Which of 12 crystals of space group P-42m has an elastic constant C13 of 128.7 GPa (tolerance 3.0 GPa)? Candidates are evaluated sequentially with SevenNet-0 in SevenNet.

Earlier calculations give the volume per atom of each candidate:

| candidate | volume per atom (Å³) |
|---|---|
| Si5Sn2Pb | 26.52 |
| In4SbAsP2 | 29.57 |
| ScGa2InN4 | 13.50 |
| ScAl2InN4 | 12.86 |
| Zr2HfSnO8 | 11.59 |
| MgZn6CdS8 | 21.30 |
| MgZn2CuO4 | 12.30 |
| Ga4SbAsP2 | 23.29 |
| LiAgO | 15.38 |
| Al4SbAsP2 | 23.28 |
| MgZn2SnO4 | 14.07 |
| CaZn6CdS8 | 22.20 |

Among crystals of space group P-42m, previous calculations indicate that those with a larger volume per atom mostly have a lower elastic constant C13, which is used to select the next candidate.

For MgZn2SnO4, the first candidate, the calculated elastic constant C13 is 89.0 GPa. The value falls short of the target. Zr2HfSnO8, whose volume per atom is smaller at 11.59 Å³, is calculated next. It gives 128.3 GPa. The crystal therefore matches the target of 128.7 GPa within tolerance, after two runs.